## Finding a crystal with a chosen linear thermal expansion coefficient at 300 K among crystals of space group P4/mmm that contain ruthenium

To find which of 10 crystals of space group P4/mmm that contain ruthenium has a linear thermal expansion coefficient at 300 K of 6.6 ×10⁻⁶/K within 0.1 ×10⁻⁶/K, I calculated the linear thermal expansion coefficient at 300 K for one candidate at a time with PBEsol in Quantum ESPRESSO.

The shear modulus of every candidate is available from previous calculations, listed below.

| candidate | shear modulus (GPa) |
|---|---|
| PdRu | 127.97 |
| IrRu | 248.63 |
| NbAlRu2 | 118.90 |
| Ti2BeRu | 87.83 |
| TiRu2Si | 138.19 |
| Al2NiRu | 109.34 |
| ScZrRu2 | 81.40 |
| RuOsSi2 | 129.62 |
| Sc2CuRu | 56.94 |
| CoRuSi2 | 89.26 |

What helps in picking candidates is that, for crystals of space group P4/mmm that contain ruthenium, earlier results mostly pair a higher shear modulus with a smaller linear thermal expansion coefficient at 300 K.

I started with ScZrRu2, which gives 7.4 ×10⁻⁶/K. The result is above the target, so I moved to a crystal with a higher shear modulus, namely NbAlRu2 (118.90 GPa). That gives 6.6 ×10⁻⁶/K. So this crystal is the one, found after two runs.